Goal: among 12 crystals of three elements, find one with an estimated Vickers hardness of 10 GPa within 1 GPa. Each candidate is calculated in turn with PET-MAD-S 1.6 using UPET 0.3.1.

Known values of the bulk modulus, from earlier calculations, for each candidate:

```json
[
  {"candidate": "Al4P3N (P-43m)", "bulk modulus (GPa)": 103.70},
  {"candidate": "GaAlN2 (P-4m2)", "bulk modulus (GPa)": 198.25},
  {"candidate": "Ga4AsP3 (P-43m)", "bulk modulus (GPa)": 73.31},
  {"candidate": "In2SbP (P3m1)", "bulk modulus (GPa)": 51.46},
  {"candidate": "Ga3BP4 (P-43m)", "bulk modulus (GPa)": 95.12},
  {"candidate": "GaIn2Sb3 (P3m1)", "bulk modulus (GPa)": 44.27},
  {"candidate": "Ge5SnN8 (I-4)", "bulk modulus (GPa)": 187.10},
  {"candidate": "Si6Ge7Sn (R3m)", "bulk modulus (GPa)": 73.45},
  {"candidate": "GaIn4Sb5 (Imm2)", "bulk modulus (GPa)": 43.62},
  {"candidate": "Al2GaP3 (P3m1)", "bulk modulus (GPa)": 79.82},
  {"candidate": "Si4Ge5Sn (I-4)", "bulk modulus (GPa)": 72.04},
  {"candidate": "Ga3InN4 (P-43m)", "bulk modulus (GPa)": 174.73}
]
```

For crystals of three elements, a higher bulk modulus has mostly gone with a higher estimated Vickers hardness in earlier results. The choice is guided by that. For Al2GaP3, the first candidate, the estimated Vickers hardness is 7 GPa. Below target, so the search moves to a higher bulk modulus: Al4P3N at 103.70 GPa gives 9 GPa. The search ends here, after two runs: this crystal meets the target, 10 GPa.